Sought is the biaxial strain in the (001) plane at which Al2InAsP2 (I-4m2) has a strain normal to the plane of 2.21 % (within 0.30 %). Calculations with PBEsol in VASP are used for this. Only the settings -3, -1.5, +1.5 and +3 % can be used for the runs.

The search is started at +3 %, where -3.32 % results.

It is known that a crystal that is stretched in a plane usually gets thinner across it. With the current value too low, the search was therefore moved to +1.5 %, which gave -1.63 %.

About -1.9 % is obtained as a linear estimate from the last two runs. -1.5 % is the nearest setting available, and 1.57 % is found there.

The search is continued in the same direction, to -3 %. This gives 3.11 %.

A setting that meets the tolerance was not found. The results at -3 % and -1.5 %, which are neighbours among the available settings, lie on either side of 2.21 %, and the one at -1.5 % is closest, with 1.57 %. By linear interpolation, 2.21 % would be reached at about -2.1 %.

For reference, all runs are collected below in the order in which they were made.

| strain (%) | normal strain (%) |
|---|---|
| 3 | -3.32 |
| 1.5 | -1.63 |
| -1.5 | 1.57 |
| -3 | 3.11 |